This entry finds the biaxial strain in the (110) plane at which the density of ScBiTeO2 (I4mm) reaches 8.05 g/cm³, within 0.02 g/cm³. Calculations with PBEsol in VASP 6.6.1 supply each value. Only the settings -3, -2, -1 and 0 % are available for this search.

At 0 %, the first calculation gives 7.70 g/cm³. The current value is too low. It is known that stretching a crystal usually lowers its density. This points the search to -1 %, and the run there gives 7.81 g/cm³. A linear estimate from the last two runs puts the target near -3.2 %. The run at -3 %, the closest setting available, gives 8.04 g/cm³. With this result inside the tolerance, the search concludes after three runs.

All runs appear below in the sequence in which they were carried out.

```
strain (%),density (g/cm³)
0,7.70
-1,7.81
-3,8.04
```